## The pressure at which P4SeS5 (Cm) reaches the wanted lattice parameter b

You wanted to know what pressure brings the lattice parameter b of P4SeS5 (Cm) to 3.4004 Å, give or take 0.0008 Å. I ran LDA calculations in CP2K 2026.2 to find out. I should mention that I'm limited to 0, 0.5, 1 and 2 GPa, and runs at any other setting aren't possible.

I started at 0 GPa, which gave 3.4050 Å.

So far the value had come out too high. As pressure usually shortens the lattice parameters, the sensible next step was 0.5 GPa, and that run gave 3.4025 Å.

Drawing a straight line through the last two results gives about 0.92 GPa for the target. The closest setting I could use was 1 GPa, and there the result was 3.3986 Å.

None of the available settings gets within the tolerance. The target of 3.4004 Å sits between the results for 0.5 GPa and 1 GPa, adjacent settings, and the better of them is 1 GPa with 3.3986 Å. A linear interpolation suggests the target would be reached at about 0.77 GPa.

In case it's useful, here is the full set of runs, in the order they were done.

| pressure (GPa) | b (Å) |
|---|---|
| 0 | 3.4050 |
| 0.5 | 3.4025 |
| 1 | 3.3986 |